## Search over biaxial strain in the (001) plane for a chosen volume per atom in Al (fcc)

The aim is to find the biaxial strain in the (001) plane at which the volume per atom of Al (fcc) reaches 16.43 Å³, to within 0.03 Å³. The volume per atom is calculated with PBEsol in the unnamed code. Calculations are available only at the following settings: -1, 0, +1 and +2 %.

The search begins at 0 %, which gives 16.18 Å³. The next run uses +2 % and gives 16.62 Å³. This choice follows from the value so far being too low, since stretching a crystal usually gives it more volume. A linear estimate from the last two runs puts the target at about +1.1 %. The closest setting available is +1 %, and it gives 16.44 Å³. This is within the tolerance, and the search ends after three runs.